An estimated Vickers hardness of 10.4 GPa, within 0.3 GPa, was sought among 16 crystals of space group I-4m2 by calculating one candidate at a time with PET-OMAD-S in UPET 0.3.1. The bulk modulus of each candidate, as known from earlier calculations, is listed in the following table.

| candidate | bulk modulus (GPa) |
|---|---|
| SiGe5 | 68.5 |
| Al2InAs3 | 62.6 |
| GaIn2P3 | 69.0 |
| Si7Sn3 | 69.3 |
| Ga3SbP2 | 65.6 |
| Al2InN3 | 172.6 |
| Al2GaAsP2 | 76.2 |
| Al2InP3 | 76.6 |
| AlGa2Sb3 | 48.4 |
| Al3PN2 | 143.7 |
| In3As2P | 55.9 |
| Al2InSb3 | 46.9 |
| SiGe4Sn | 61.1 |
| Si3GeC2 | 150.5 |
| In5Sb2As3 | 47.1 |
| In3P2N | 81.5 |

Earlier results for crystals of space group I-4m2 show that those with a higher bulk modulus mostly have a higher estimated Vickers hardness. This relation was used to guide the choice of candidates.

1. The first candidate is Si7Sn3, whose estimated Vickers hardness was calculated as 4.4 GPa.
2. Too low a result led to the choice of a crystal with a higher bulk modulus, namely Si3GeC2 (150.5 GPa), which yielded 11.7 GPa.
3. Drawing a straight line through the last two results gives a bulk modulus of about 136.0 GPa. Calculation of Al3PN2, the nearest remaining candidate at 143.7 GPa, yielded 10.3 GPa.

This crystal is thus the one that was looked for, and no further candidates were calculated.